Using tblite and GFN1-xTB, we sought the biaxial strain in the (001) plane at which the volume per atom of TiRu3O8 (Immm) comes to 10.133 Å³, with a tolerance of 0.020 Å³. The possible settings are -0.8, 0, +0.8 and +1.6 %, and no others.

At 0 %, the starting value is 10.253 Å³. The current value is too high. Stretching a crystal usually gives it more volume, so −0.8 % is the next choice, and it gives 10.133 Å³. That is within tolerance, so no further run is needed. The search took two runs.